# Finding a crystal with a chosen minimum optical phonon frequency among crystals of space group F-43m that contain tin

We have 9 crystals of space group F-43m that contain tin, and we want to find one with a minimum optical phonon frequency of 88.94 cm⁻¹, within 2.00 cm⁻¹. The minimum optical phonon frequency is calculated with r2SCAN in GPAW 26.7.0, one candidate at a time. Before we begin, it helps to look at the volume per atom of each candidate. The values come from earlier calculations and are shown below.

```json
[
  {"candidate": "LiMgAuSn", "volume per atom (Å³)": 18.275},
  {"candidate": "LiMgPdSn", "volume per atom (Å³)": 16.912},
  {"candidate": "Li2AgSn", "volume per atom (Å³)": 17.595},
  {"candidate": "LiInPtSn", "volume per atom (Å³)": 18.125},
  {"candidate": "LiCdAuSn", "volume per atom (Å³)": 19.215},
  {"candidate": "LiMgPtSn", "volume per atom (Å³)": 16.779},
  {"candidate": "Li2CuSn", "volume per atom (Å³)": 15.437},
  {"candidate": "Li2AuSn", "volume per atom (Å³)": 17.120},
  {"candidate": "Sc2CuSn", "volume per atom (Å³)": 19.908}
]
```

When we choose among the candidates, a pattern from earlier results helps. In crystals of space group F-43m that contain tin, those with a larger volume per atom mostly have a lower minimum optical phonon frequency.

Our first choice is Sc2CuSn, and the calculation gives 50.19 cm⁻¹. Too low. So the next pick has a smaller volume per atom. LiInPtSn, with 18.125 Å³, gives 89.60 cm⁻¹. This lies close enough to 88.94 cm⁻¹, so the search ends with this crystal after two runs.